### Target mean nearest-neighbour distance for Si3Ge3N8 (Pm): search over share of Si replaced by Sn

This search targets a mean nearest-neighbour distance of 1.8656 Å, within 0.0100 Å, for Si3Ge3N8 (Pm), varying the share of Si replaced by Sn. All runs use MACE-MPA-0 in MACE. Calculations are available only at the following settings: 0, 33.3, 66.7 and 100 %.

Run 1 is made at 100 % and gives 1.9042 Å.

The first run used the extreme setting at one end of the available range, and its value was already too high. Only settings on one side of it could therefore bring the value down, and the next run used 33.3 %, which gave 1.8102 Å.

A straight line through the last two runs reaches the target at about 73 %. The nearest available setting is 66.7 %, which gives 1.8431 Å.

Neither 66.7 % nor 100 % gives a result within the tolerance of the target value, although the target of 1.8656 Å lies between their results and no setting lies between them. The best available result is 1.8431 Å, at 66.7 %. By linear interpolation, the target would be reached near 79 %.